Finding a crystal with a chosen elastic constant C12 among crystals of space group P-43m

Target: elastic constant C12 of 51 GPa ± 5 GPa among 11 crystals of space group P-43m. Candidates are calculated one by one with PBEsol in VASP. From earlier calculations, the mean nearest-neighbour distance of each candidate is known:

```
candidate,mean nearest-neighbour distance (Å)
Tl4SnS4,2.7475
Li3NbTe4,2.6703
In4SbP3,2.5974
Ga3InN4,1.9836
Cs4SeS4,2.8708
Rb4HfSe4,2.9298
Rb4MoS4,2.7524
ZnCd3Se4,2.5251
Sc3GaN4,2.0308
In4SbAs3,2.6721
In4Sb3P,2.6818
```

For crystals of space group P-43m, earlier results link mean nearest-neighbour distance and elastic constant C12: where the mean nearest-neighbour distance is larger, the elastic constant C12 is mostly lower. This sets the order of the search.

First candidate: Tl4SnS4, elastic constant C12 24 GPa. To bring the value up, In4SbP3 is chosen for its smaller mean nearest-neighbour distance (2.5974 Å). Result: 46 GPa. The result is close enough to 51 GPa, and the search ends with this crystal.